### Target band gap: a search among crystals of four elements

The task is to find a crystal with a band gap of 0.481 eV, within 0.100 eV, among 10 crystals of four elements. Calculations run one by one with MS2 in GPAW 26.7.0. Relaxation of the structures preceded these runs and used r2SCAN. Candidates and their known mean atomic mass:

| candidate | structure | mean atomic mass (u) |
|---|---|---|
| In2CuAgTe4 | I-4 | 114 |
| Ba2Li2CS | P-6m2 | 55 |
| VCu3SeS3 | R3m | 52 |
| Al2Ga4AsP5 | P1 | 47 |
| MgCdW2O8 | P2 | 53 |
| Ga6Sb2P3N | P3m1 | 64 |
| SrPd2BiP | I4mm | 108 |
| ZnAg2PbS4 | I-42m | 77 |
| TiSi2SnO8 | P3m1 | 29 |
| AgCSN | R3m | 41 |

Earlier results for crystals of four elements show a trend. Those with a higher mean atomic mass mostly have a smaller band gap. This guides the choice of the next candidate. TiSi2SnO8 is calculated first. It gives 3.924 eV. Too high. So the next pick has a higher mean atomic mass. SrPd2BiP, with 108 u, gives 0.000 eV. That is too low. Next comes a crystal with a lower mean atomic mass: ZnAg2PbS4, at 77 u. It gives 0.000 eV. The value is too low, so the search moves to a lower mean atomic mass. Ba2Li2CS has 55 u, and its result is 0.531 eV. This is the crystal that was looked for. The search ends here.